# Finding the thickness of a film with (10-10) faces that gives KAgBr2 (P-3m1) a chosen minimum direct gap

The aim here is a minimum direct gap of 2.44 eV for KAgBr2 (P-3m1), to within 0.01 eV, by adjusting the thickness of a film with (10-10) faces. Each trial is a calculation with PBE+D3 in VASP. The atomic positions and cell shapes come from an earlier relaxation with r2SCAN, a different method from the one used for the values themselves. Only the following settings can be computed: 3.7, 7.3, 11 and 14.7 Å.

We begin at 14.7 Å, which gives 2.17 eV. The first run already used a setting at one end of the available range, and its result came out too low. That leaves only settings on one side to try, so the next run uses 11 Å. It gives 2.24 eV. That was a move in the right direction, though it fell short. Going further, to 3.7 Å, gives 2.44 eV. With this, the target of 2.44 eV is met within the tolerance, and no further runs are needed.